This section seeks the biaxial strain in the (0001) plane for which InAg3Au (R3m) attains a strain normal to the plane of 1.8 %, allowing a deviation of 0.2 %. The strain normal to the plane is calculated with r2SCAN using VASP. Runs were possible at -1.5, -0.75, +0.75 and +1.5 % only, and the discussion below is confined to these settings.

As a starting point, the calculation at -0.75 % gives 0.9 %.

At -1.5 %, the calculation gives 1.9 %. This setting was selected because the preceding value was too low and because a crystal that is stretched in a plane usually gets thinner across it. The deviation from the target is within the tolerance. The search is accordingly complete after two runs.